**Screening of films with (010) faces that contain boron with respect to work function**

The aim was to find which of 9 films with (010) faces that contain boron has a work function of 3.069 eV to within 0.080 eV. Candidates were calculated one after another with the unnamed code at the r2SCAN level. The following table lists the candidates together with their mean nearest-neighbour distance, taken from earlier calculations.

```
candidate        crystal structure                    film  mean nearest-neighbour distance (Å)
LuRuB4(010)                   Pbam                   5.7 Å                                1.913
ThWB4(010)                    Cmmm                   9.6 Å                                2.043
TiNbB2(010)                   Amm2                   6.5 Å                                2.034
ScNb2VB4(010)                 Amm2                   6.6 Å                                2.034
Fe2CoNi3B6(010)                  –  9 Å, Co at the surface                                1.922
ThReB4(010)                   Cmmm                   9.5 Å                                2.026
FeNiB2(010)                      –  9 Å, Fe at the surface                                1.917
Lu2AlGaB8(010)                Amm2                  13.8 Å                                1.960
Ti2BC(010)                  P2_1/m                   9.1 Å                                1.985
```

Among films with (010) faces that contain boron, a larger mean nearest-neighbour distance has been found in earlier results to go mostly with a smaller work function, and the selection was guided accordingly. Initially, Ti2BC(010) was calculated, and its work function was found to be 3.814 eV. The result lay above the target. Accordingly, a candidate with a larger mean nearest-neighbour distance was selected, namely TiNbB2(010) (2.034 Å), which gave 3.932 eV. With TiNbB2(010), the result departed from the target despite the rule of thumb, so the mean nearest-neighbour distance is evidently not decisive on its own. The search was then continued. As the value was too high, ThWB4(010) was taken next because of its larger mean nearest-neighbour distance of 2.043 Å. A value of 3.112 eV was obtained. Since this result lies within the tolerance, the search was concluded with this crystal.